# A crystal with a set volume per atom among crystals that contain hydrogen

Among 8 crystals that contain hydrogen, one with a volume per atom of 31.3 Å³, within 0.7 Å³, is sought. Each candidate gets a separate PBE calculation in VASP 6.6.1.

The candidates and their known mean atomic masses:

| candidate | mean atomic mass (u) |
|---|---|
| Sn5H (P-6m2) | 99.1 |
| Zr3H (P6_3/mmc) | 68.7 |
| NiH2Cl (Amm2) | 24.0 |
| Na3GeBH2 (P-62m) | 22.1 |
| BaTlH5 (P4/mmm) | 49.5 |
| Dy2H (cubic Laves) | 108.7 |
| Ti2H7 (Fm-3m) | 11.4 |
| SnH5 (F-43m) | 20.6 |

The choice draws on earlier results for crystals that contain hydrogen: there, a higher mean atomic mass usually comes with a larger volume per atom.

First calculated is Na3GeBH2: 22.4 Å³.

Since the result lies below the target, Zr3H comes next, with a higher mean atomic mass of 68.7 u. Its value is 19.5 Å³.

Contrary to the rule, the result for Zr3H is further from the target. Other factors besides the mean atomic mass play a part, and the search proceeds. Since the result lies below the target, Dy2H comes next, with a higher mean atomic mass of 108.7 u. Its value is 31.6 Å³.

With this result, the crystal sought is found after three runs.